Which pressure brings the density of Ti8CN3 (C222) to 5.03 g/cm³, give or take 0.01 g/cm³? The calculations below, done with PBEsol in Quantum ESPRESSO 7.5, settle it. The available runs are at 0, 4, 8 and 12 GPa, and computing at any other setting was not possible.

Starting at 0 GPa, the result is 4.84 g/cm³. The value so far is too low. Since pressure raises the density, the next setting to try is 4 GPa, which gave 4.94 g/cm³. A straight line through the last two runs reaches the target at about 7.6 GPa. The nearest available setting is 8 GPa, which gives 5.03 g/cm³. That is within tolerance of the target, so the search stops here.